# Adjusting thickness of a film with (10-11) faces to reach a set density of states near the Fermi level for Rh (hcp)

Search over the thickness of a film with (10-11) faces for Rh (hcp), target density of states near the Fermi level 1.854 states/eV per atom, tolerance 0.008 states/eV per atom. Method PBE, program Quantum ESPRESSO. Only the following settings are open for runs: 4.2, 6.2, 8.3 and 10.4 Å.

At 8.3 Å the first run gives 1.836 states/eV per atom.

The value is below the target, and the direction is not yet known. Second run at 10.4 Å gives 1.823 states/eV per atom.

Moving the other way, to 6.2 Å, gives 1.857 states/eV per atom.

The target was 1.854 states/eV per atom, and this result is within tolerance. Done.